I looked for a crystal among 8 crystals that contain aluminium whose minimum direct gap is 0.35 eV, allowing 0.07 eV either way, using GAM in VASP on one candidate at a time.

Below is the mean nearest-neighbour distance of each candidate, taken from earlier calculations.

```
candidate   structure  mean nearest-neighbour distance (Å)
AlAgO2       P6_3/mmc                               2.0037
Sc2Al3InN6      P-3m1                               2.1397
Al7Sb3As4         R3m                               2.5502
AlCuS2       P6_3/mmc                               2.2285
AlIn4P5         I-4m2                               2.5168
Al5Sb3P2          R3m                               2.5043
Al6Sb2AsP3       P3m1                               2.4462
AlWO4            C2/m                               1.9166
```

Earlier results for crystals that contain aluminium show that those with a larger mean nearest-neighbour distance mostly have a smaller minimum direct gap. I use this to guide the choice.

The first run, on AlAgO2, gives 2.19 eV.

That is too high, so I take a crystal with a larger mean nearest-neighbour distance: Al7Sb3As4, with 2.5502 Å. It gives 0.36 eV.

That matches the target of 0.35 eV, so the search ends here after two runs.